Problem: which of 14 crystals that contain cobalt has a density of states near the Fermi level of 0.673 states/eV per atom, within 0.030 states/eV per atom? I calculate the density of states near the Fermi level with PW91 in VASP, one candidate at a time. The structures used here had already been relaxed with PBEsol. For every candidate the mean atomic mass is known beforehand:

| candidate | structure | mean atomic mass (u) |
|---|---|---|
| CoPd | WC type | 83 |
| HfCoNiSi2 | I-4m2 | 70 |
| CoCuAg | P3m1 | 77 |
| Co3Cu3Sn2 | R3m | 76 |
| TiCoMo | Ima2 | 68 |
| Co3Au3Sb2 | P4mm | 126 |
| CoNiSi4 | R-3m | 38 |
| Co5Ir3 | Cmm2 | 109 |
| CoCu3 | Cmmm | 62 |
| Fe2CoRh | P4/mmm | 68 |
| CoPd3Si2Ge2 | Pm | 72 |
| In2CoCu | P-6m2 | 88 |
| ZrCo2Si2 | I4/mmm | 53 |
| FeCoB2 | P2_1/m | 34 |

Earlier results for crystals that contain cobalt show that those with a higher mean atomic mass mostly have a higher density of states near the Fermi level. I use this to choose the next candidate. I begin with Fe2CoRh and get a density of states near the Fermi level of 0.887 states/eV per atom. Too high. I move to a lower mean atomic mass and choose ZrCo2Si2 (53 u), which gives 0.503 states/eV per atom. Linear estimate: a mean atomic mass of about 60 u. Among the remaining crystals CoCu3 is closest, with 62 u, and I find 0.662 states/eV per atom. This crystal is the answer, and I need no further candidates.